## The maximum gap near the Fermi level across point defects in crystals that contain aluminium: a search for one value

Which of 10 point defects in crystals that contain aluminium has a maximum gap near the Fermi level of 2.11 eV, within 0.10 eV? We calculate the maximum gap near the Fermi level with r2SCAN in the unnamed plane-wave code, one candidate at a time. The next table collects the change in volume per atom for each candidate, as found in earlier calculations.

| candidate | crystal structure | defect | change in volume (%) |
|---|---|---|---|
| AlGaIn2As2P2 | Fmm2 | Fe-doped, cell of 32 atoms | −0.20 |
| Sc4AlN5 | Immm | 20% O | −0.44 |
| AlGa5N6 | R3 | 8.33% O | 1.79 |
| Al2SiGeO7 | Cm | 14.3% F | 29.08 |
| MgAl2O4 | spinel | 3.12% Se | 2.80 |
| AlAgSnTe4 | I-4 | Si-doped, cell of 35 atoms | 0.74 |
| AlBiO3 | R3c | Ti-doped, cell of 40 atoms | −1.68 |
| AlGa2In2P5 | Cm | Mg-doped, cell of 30 atoms | −0.47 |
| LaYAl2O6 | R32 | Pb-doped, cell of 40 atoms | 6.01 |
| Al3GaO6 | Cm | Cd-doped, cell of 40 atoms | 2.92 |

The choice follows a trend seen in earlier results for point defects in crystals that contain aluminium. Those with a larger change in volume per atom mostly have a larger maximum gap near the Fermi level.

Our first choice, Si-doped AlAgSnTe4, yields 0.81 eV. We need a higher value, so we choose Pb-doped LaYAl2O6, with a larger change in volume per atom of 6.01 %. Its result is 2.24 eV. Linear estimate: a change in volume per atom of about 5.53 %. Among the remaining crystals, Cd-doped Al3GaO6 (2.92 %) comes nearest, and its result is 4.08 eV. The value for Cd-doped Al3GaO6 departs from the target, against expectation. We keep in mind that the change in volume per atom is only a guide, and go on. Since the value lies above the target, we move to a smaller change in volume per atom and take AlGa5N6 with 8.33% O, at 1.79 %. It yields 2.17 eV. This is the crystal we are looking for, so the search stops here.